**Finding the right density among crystals that contain cobalt**

This section looks for a crystal among 12 crystals that contain cobalt whose density is 6.30 g/cm³, give or take 0.20 g/cm³. Candidates are calculated one by one with PBE in Quantum ESPRESSO 7.5.

We already know the mean atomic mass of each candidate, collected in the table below.

| candidate | structure | mean atomic mass (u) |
|---|---|---|
| TiAlCoCu | Pmmm | 49.33 |
| Hf2CoPt2Si4 | Imm2 | 102.05 |
| Co3AlB | Pm-3m | 42.92 |
| TiVCo2Si2 | Pmc2_1 | 45.47 |
| Ti4Al7Co | Imm2 | 36.61 |
| CsLiCoF4 | P4/mmm | 39.25 |
| Zr2Co2SbAs | R3m | 82.83 |
| Co3NiRu4 | P4/mmm | 79.97 |
| Mn2CoNi | P2/m | 56.88 |
| CoNiGe | P3m1 | 63.42 |
| MnFeCo3Pd3 | P4mm | 75.86 |
| Co2NiPtSi4 | Pm | 60.50 |

For crystals that contain cobalt, a higher mean atomic mass has mostly gone along with a higher density in earlier results. That trend guides which candidate to try.

Our first calculation, for Zr2Co2SbAs, yields 7.75 g/cm³. With the result above the target, we try CoNiGe, whose mean atomic mass of 63.42 u is lower. Its result is 8.98 g/cm³. The outcome for CoNiGe runs against the rule of thumb, so the mean atomic mass cannot be all that matters. We proceed with the remaining candidates. With the result above the target, we try CsLiCoF4, whose mean atomic mass of 39.25 u is lower. Its result is 3.84 g/cm³. A straight line through the last two results puts the target at a mean atomic mass of about 50.82 u. Of the remaining candidates, TiAlCoCu (49.33 u) comes closest, and it gives 6.25 g/cm³. It therefore matches the target of 6.30 g/cm³, and the search is complete.